The objective is to find, among 15 crystals that contain lead, a crystal whose minimum direct gap is 0.63 eV within 0.06 eV. Each candidate is calculated separately with PBEsol in Quantum ESPRESSO. Prior to these calculations, all structures were relaxed with rev-vdW-DF2. For all candidates, the mean atomic mass is available in advance, as given in the following table.

```json
[
  {"candidate": "ZnPbS2 (P-6m2)", "mean atomic mass (u)": 84},
  {"candidate": "PbO (P4/nmm)", "mean atomic mass (u)": 112},
  {"candidate": "PbTiO3 (P4mm)", "mean atomic mass (u)": 61},
  {"candidate": "PbZrO3 (P4mm)", "mean atomic mass (u)": 69},
  {"candidate": "PbSnS2 (Pmc2_1)", "mean atomic mass (u)": 98},
  {"candidate": "Sn7PbO8 (Cm)", "mean atomic mass (u)": 73},
  {"candidate": "PbS (P6_3mc)", "mean atomic mass (u)": 120},
  {"candidate": "SnPbO2 (Pma2)", "mean atomic mass (u)": 89},
  {"candidate": "MgPbS2 (R3m)", "mean atomic mass (u)": 74},
  {"candidate": "MgCdPb2O4 (P4mm)", "mean atomic mass (u)": 77},
  {"candidate": "HgPbSeS (P6_3mc)", "mean atomic mass (u)": 130},
  {"candidate": "SnPbO3 (P4mm)", "mean atomic mass (u)": 75},
  {"candidate": "CdPbSeS (P6_3mc)", "mean atomic mass (u)": 108},
  {"candidate": "PbS (Cmcm)", "mean atomic mass (u)": 120},
  {"candidate": "Mg2CdPbO4 (P4mm)", "mean atomic mass (u)": 54}
]
```

Earlier results for crystals that contain lead show that those with a higher mean atomic mass mostly have a smaller minimum direct gap. This guides the choice of the next candidate.

The first candidate is PbZrO3, whose minimum direct gap comes out as 2.56 eV.

The result lies above the target, so HgPbSeS is taken next because of its higher mean atomic mass of 130 u. It gives 0.62 eV.

The crystal sought has thus been found after two runs.